Reaching a target Fermi velocity in AlBiAsP (Pmm2) by varying the pressure

The task is to find the pressure that brings the Fermi velocity of AlBiAsP (Pmm2) to 5.59 ×10⁵ m/s, within 0.01 ×10⁵ m/s. Each run is a PBEsol calculation in VASP 6.6.1. Runs are available only at 0, 0.5, 1 and 2 GPa.

The search starts at 0 GPa, which gives 5.53 ×10⁵ m/s.

The first run used an extreme setting. Its value is too low. Only settings on one side remain. The next run uses 1 GPa. It gives 5.59 ×10⁵ m/s. That result is close enough to the target of 5.59 ×10⁵ m/s. The search stops here.